We search for the pressure that brings the volume per atom of TiIr3O8 (C2/m) to 10.184 Å³ within 0.020 Å³, using PET-OMAD-S in UPET. The available runs cover 0, 2.5, 5 and 10 GPa and no settings in between.

Starting at 0 GPa, the result is 10.541 Å³.

The current result is too high, and pressure lowers the volume per atom. The search therefore tries 5 GPa next and obtains 10.350 Å³.

From the last two runs, a linear estimate gives about 9.3 GPa. The closest setting is 10 GPa, and it gives 10.175 Å³.

The result lies within the tolerance, which ends the search after three runs.